## Adjustment of share of Cu replaced by Ta to reach a chosen lattice parameter c for Al2Cu (I4/mcm)

This section determines the share of Cu replaced by Ta at which the lattice parameter c of Al2Cu (I4/mcm) reaches 4.804 Å, within 0.010 Å. The answer is obtained from r2SCAN calculations in the unnamed plane-wave code. The available runs are restricted to the settings 0, 6.25, 12.5 and 25 %.

A first calculation at 12.5 % gives 4.891 Å. The value is too high, but one run alone does not indicate the direction of change, so a second run follows at 0 %, giving 4.777 Å. The target lies between the results at 0 % and 12.5 %, so the next run is at 6.25 %, between the two. It gives 4.805 Å. The run at 6.25 % gives 4.805 Å and thus meets the target of 4.804 Å, after three runs. The setting for exactly 4.804 Å, interpolated between the runs, is about 6.03 %.

A record of all runs, in the sequence performed, is given in the table below.

<table>
<tr><th>share replaced (%)</th><th>c (Å)</th></tr>
<tr><td>12.5</td><td>4.891</td></tr>
<tr><td>0</td><td>4.777</td></tr>
<tr><td>6.25</td><td>4.805</td></tr>
</table>